A prescribed mean nearest-neighbour distance for Si2GeN4 (Imma) and the biaxial strain in the (001) plane required to reach it

The biaxial strain in the (001) plane at which the mean nearest-neighbour distance of Si2GeN4 (Imma) attains 1.8428 Å, to within 0.0010 Å, is to be determined. For this purpose, calculations are carried out with SevenNet-l3i5 using SevenNet. The settings open to calculation are restricted to -1.6, -0.8, 0, +0.8 and +1.6 %.

A first calculation is made at 0 %, giving 1.8382 Å. Because the current result is too low and stretching a crystal usually moves its atoms apart, the search proceeds to +1.6 %. The value found there is 1.8453 Å.

A linear estimate from the last two runs places the target at about +1.04 %. The run is therefore made at +0.8 %, the nearest available setting, and yields 1.8425 Å. Since this falls within the tolerance, the search is complete, three runs having been made.